Finding a crystal with a target density of states near the Fermi level among films with (001) faces

The task is to find which of 12 films with (001) faces has a density of states near the Fermi level of 0.77 states/eV per atom, within 0.04 states/eV per atom. The density of states near the Fermi level is calculated for one candidate at a time with r2SCAN in GPAW 26.7.0. The table below lists the mean nearest-neighbour distance of every candidate, as known from earlier calculations.

| candidate | crystal structure | film | mean nearest-neighbour distance (Å) |
|---|---|---|---|
| CuAg(001) | P4/nmm | 21.5 Å | 2.60 |
| GeC(001) | rock salt | 15.2 Å | 2.15 |
| HfTa2Si6(001) | C222 | 6.6 Å | 2.57 |
| TiC(001) | rock salt | 6.4 Å | 2.13 |
| RuAs(001) | Pnma | 9.5 Å | 2.44 |
| Pb(001) | – | 7 Å, Pb at the surface | 3.48 |
| TaNb2Al9(001) | Immm | 17.2 Å | 2.70 |
| Mo(001) | bcc | 11.0 Å | 2.67 |
| Ti(001) | fcc | 6.2 Å | 2.80 |
| TiCu2(001) | Cmcm | 10.9 Å | 2.55 |
| In(001) | I4/mmm | 11.3 Å | 3.32 |
| La(001) | fcc | 7.7 Å | 3.53 |

To choose the next candidate, the workflow relies on earlier results for films with (001) faces: in these, a larger mean nearest-neighbour distance mostly comes with a higher density of states near the Fermi level.

First up is TaNb2Al9(001), with a result of 0.31 states/eV per atom.

That is too low, so the next candidate has a larger mean nearest-neighbour distance: In(001), with 3.32 Å. It gives 0.48 states/eV per atom.

Too low, so we choose a larger mean nearest-neighbour distance. The next candidate is La(001) (3.53 Å), which gives 1.35 states/eV per atom.

Fitting a straight line to the last two results places the target at a mean nearest-neighbour distance of about 3.39 Å. Pb(001), at 3.48 Å, is the closest of those left, and its result is 0.77 states/eV per atom.

Its result is within the tolerance, so the search stops here with this crystal as the answer.